This search determines which of 13 crystals that contain oxygen reaches a volume per atom of 8.0 Å³ within 0.3 Å³. The volume per atom is obtained with WC in GPAW, for one candidate per run.

Known values of mean atomic mass for all candidates:

```
candidate  structure  mean atomic mass (u)
CaCo2O4       spinel                    32
HgO        CsCl type                   108
Ga2O3           R-3c                    37
LiInO2      I4_1/amd                    38
ScPO4           Cmmm                    23
GaBO3           R-3c                    26
ScInO3          P3m1                    42
PbO        CsCl type                   112
Sr6SnPbO2      Fm-3m                    88
NaSiNO           R3m                    20
ZrO2        I4_1/amd                    41
CaZnO2           R3m                    34
BNO4             I-4                    15
```

In earlier results for crystals that contain oxygen, crystals with a higher mean atomic mass mostly also had a larger volume per atom, and this is used to direct the search. Run 1, Ga2O3: 10.0 Å³. Above target. Selecting a lower mean atomic mass: ScPO4, mean atomic mass 23 u, result 9.6 Å³. Since the value exceeds the target, the search moves to a lower mean atomic mass. BNO4, at 15 u, gives 8.0 Å³. This crystal meets the criterion, which concludes the search.